# A target transverse speed of sound among crystals that contain selenium

Which of 12 crystals that contain selenium has a transverse speed of sound of 4.3 km/s, within 0.1 km/s? We calculate the transverse speed of sound candidate by candidate with PET-OMat-S in UPET.

Each candidate comes with a known mean atomic mass, as listed here:

```
candidate    structure  mean atomic mass (u)
PtSn3Se8          R-3m                  98.6
Zn2Cd3SeS4         R3m                  67.5
AlIn3Ag4Se8         C2                  89.7
Cd8TeSe4S3         R3m                  89.9
Ti3SeS2          P-6m2                  47.8
NaLiGa2Se4      C222_1                  60.7
Mg5Hg3Se4S4        R3m                  73.0
AlPbAsSe        P4/mmm                  97.0
MgSnSe3            R-3                  76.0
MgPb2Se2S         P3m1                 104.8
Li6Sb2Se5S          P1                  50.9
Te5Se3          I4/mmm                 109.4
```

Among crystals that contain selenium, a higher mean atomic mass has mostly gone together with a lower transverse speed of sound in earlier results, and the search makes use of this.

We begin with MgPb2Se2S and find 1.9 km/s. To raise the result, we pick Ti3SeS2, whose mean atomic mass is lower at 47.8 u. The calculation gives 4.3 km/s. With its value inside the tolerance around the target of 4.3 km/s, this crystal completes the search after two runs.